Here the question is which of 11 crystals that contain cadmium reaches a Debye temperature of 281.1 K, within 4.0 K. We answer it by calculating one candidate after another with Stillinger-Weber in LAMMPS. For every candidate, the mean atomic mass is available beforehand and appears in the table below.

| candidate | mean atomic mass (u) |
|---|---|
| ZnCd3TeSe3 (Amm2) | 95.89 |
| CdHgS2 (P3m1) | 94.28 |
| Cd5Hg2S7 (R3m) | 84.83 |
| Cd4Te2SeS (Pmm2) | 101.98 |
| ZnCd3S4 (P-43m) | 66.36 |
| Zn3CdSe3S (R3m) | 72.19 |
| Cd3SeS2 (P3m1) | 80.05 |
| Cd3Hg3TeSe2S3 (P31m) | 110.06 |
| Cd5HgTe5S (Cm) | 119.39 |
| ZnCdTe2 (P-4m2) | 108.25 |
| CdHg5Te3S3 (P3m1) | 132.86 |

Earlier results for crystals that contain cadmium show that those with a higher mean atomic mass mostly have a lower Debye temperature, and this guides the choice of the next candidate.

The first candidate is Cd3Hg3TeSe2S3, and its Debye temperature is 216.6 K.

To raise the result, the next candidate is Cd5Hg2S7, whose mean atomic mass of 84.83 u is lower. It gives 285.9 K.

The value lies above the target, and ZnCd3TeSe3, with a higher mean atomic mass of 95.89 u, comes next. The calculation yields 246.4 K.

Since the value is too low, the search moves to CdHgS2, whose mean atomic mass is lower at 94.28 u. Its result is 258.1 K.

No untried candidate has a mean atomic mass between 84.83 u and 94.28 u, the range in which the results so far and the guiding rule place the wanted crystal. The search therefore ends here, after four runs. It comes closest to the target of 281.1 K with Cd5Hg2S7, at 285.9 K.